Among 9 point defects in crystals that contain vanadium, we seek one with a change in volume per atom of 9.49 % to within 0.20 %, calculating the change in volume per atom with PBE+D3(BJ) in VASP 6.6.1 for one candidate at a time. Previously computed values of the distance to the site's neighbours are collected for all candidates in the following table.

| candidate | crystal structure | defect | mean distance to neighbours (Å) |
|---|---|---|---|
| VSbSe4 | P-6m2 | 6.25% Cl | 2.89 |
| VReS4 | P-6m2 | 25% Sb | 2.79 |
| VS2 | CdI2 type | P-doped, cell of 27 atoms | 2.37 |
| VSn4Se5S5 | Cm | 20% Cl | 2.68 |
| NbVS4 | P-6m2 | Ti-doped, cell of 24 atoms | 2.42 |
| VWSe2S2 | P-6m2 | P-doped, cell of 24 atoms | 2.33 |
| VSe2 | CdI2 type | As-doped, cell of 27 atoms | 2.50 |
| VMoS4 | P-6m2 | P-doped, cell of 24 atoms | 2.42 |
| V2SeS3 | P3m1 | Te-doped, cell of 24 atoms | 2.67 |

The choice of candidates is guided by the observation, from earlier results for point defects in crystals that contain vanadium, that a larger distance to the site's neighbours tends to coincide with a larger change in volume per atom. The initial calculation, for As-doped VSe2, returns a change in volume per atom of −1.40 %. As this falls short of the target, a crystal with a larger distance to the site's neighbours is chosen next: VReS4 with 25% Sb, with 2.79 Å, which gives 9.46 %. This crystal therefore meets the criterion of 9.49 %, and the search concludes after two runs.